We search 11 crystals that contain gallium for one with a band gap of 2.9 eV, within 0.1 eV, computing candidates one by one with PBE0 in the unnamed code. All crystal structures used here come from an earlier relaxation with PBE+D3(BJ).

The candidates and their known mean atomic masses are as follows.

| candidate | structure | mean atomic mass (u) |
|---|---|---|
| Ga4TeSeS2 | P3m1 | 69 |
| GaIn3TeSe3 | P3m1 | 97 |
| GaInSeS | R3m | 74 |
| GaS | P-6m2 | 51 |
| GaTe | P-6m2 | 99 |
| Al2GaIn9Te3Se9 | P31m | 94 |
| GaB3P2N2 | Imm2 | 24 |
| GaSe | P-6m2 | 74 |
| Ga3In5Te2Se2S4 | P3m1 | 83 |
| AlGa2In9Te3Se9 | P31m | 96 |
| Ga3InTeSeS2 | P3m1 | 74 |

Among crystals that contain gallium, a higher mean atomic mass has mostly gone with a smaller band gap in earlier results, and the search uses this as a guide.

1. For GaIn3TeSe3, the first candidate, the result is 1.8 eV.
2. The value lies below the target. Next is Ga4TeSeS2, whose mean atomic mass of 69 u is lower, and it gives 1.8 eV.
3. Since the result falls short, the next pick has a lower mean atomic mass: GaB3P2N2 at 24 u, yielding 2.9 eV.

This crystal is the one sought, so the search ends after three runs.